Screening films that contain sulfur by ionisation energy

This search goes through 11 films that contain sulfur looking for an ionisation energy of 6.416 eV (tolerance 0.070 eV). Each candidate is calculated on its own, using HSE06 in the unnamed plane-wave code. Before these calculations, all structures had been relaxed with r2SCAN. Earlier calculations give the band gap for all candidates, collected in this table.

```
candidate          crystal structure    film  band gap (eV)
In4CdSb4S(11-20)                 R3m   4.5 Å          1.782
CsCrS2(11-20)                   R-3m   7.3 Å          1.553
Hg3TeS2(11-20)                  P3m1   6.6 Å          1.549
Cu2GeS3(010)                    Imm2  22.1 Å          0.692
Zn3Hg2SeS4(11-20)                R3m   4.0 Å          2.873
InBiS2(010)                   P2_1/m  11.1 Å          0.903
KYS2(11-20)                     R-3m   4.1 Å          4.004
Ga4CdBi4S(010)                   R3m   6.6 Å          0.692
BaTiAg2S4(010)                  I222  10.5 Å          1.746
HgGeS(11-20)                    P3m1   5.3 Å          1.694
In3BiS6(010)                  P2_1/m   7.7 Å          2.177
```

In earlier results for films that contain sulfur, those with a larger band gap mostly showed a higher ionisation energy. So we lean on the band gap when choosing. HgGeS(11-20) goes first and gives 5.706 eV. Too low, so we chose Zn3Hg2SeS4(11-20), with a larger band gap of 2.873 eV. It gives 6.388 eV. That matches 6.416 eV within the tolerance, so this is our crystal.